# Locating the wanted melting point among crystals of two elements

Which of 10 crystals of two elements has a melting point of 615 K, within 70 K? Candidates are calculated one at a time with r2SCAN in VASP. Melting points come from a machine-learned potential, with a correction to r2SCAN. From earlier calculations, the candidates have the following values of bulk modulus:

| candidate | structure | bulk modulus (GPa) |
|---|---|---|
| RbAu | CsCl type | 16.0 |
| HfAl3 | I4/mmm | 116.0 |
| MgSe | rock salt | 67.1 |
| CaO | rock salt | 117.1 |
| KBr | CsCl type | 19.0 |
| CaPd2 | cubic Laves | 104.7 |
| MgO | P4_2/mnm | 120.7 |
| HgSe | wurtzite | 49.7 |
| MgRh | CsCl type | 129.8 |
| AlCo | CsCl type | 199.4 |

In earlier results on crystals of two elements, bulk moduli and melting points mostly rise together, a higher bulk modulus going with a higher melting point. The search relies on this. Run 1: CaPd2, giving 1505 K. Since the value is too high, the next candidate is KBr, whose bulk modulus is lower (19.0 GPa). Result: 570 K. The crystal therefore meets the target 615 K, which completes the search.